We determine the pressure at which the volume per atom of MgSn5O6 (Cm) reaches 14.46 Å³ to within 0.20 Å³, using PBE+D3(BJ) calculations in VASP. The settings considered here are limited to 0, 5, 10 and 20 GPa.

Starting at 0 GPa, we obtain 17.24 Å³. The result to date is too high. It is established that pressure lowers the volume per atom, so the search continues with 10 GPa, for which a value of 14.55 Å³ is obtained. The result agrees with 14.46 Å³ to within the tolerance, so the search ends here, after two runs in total.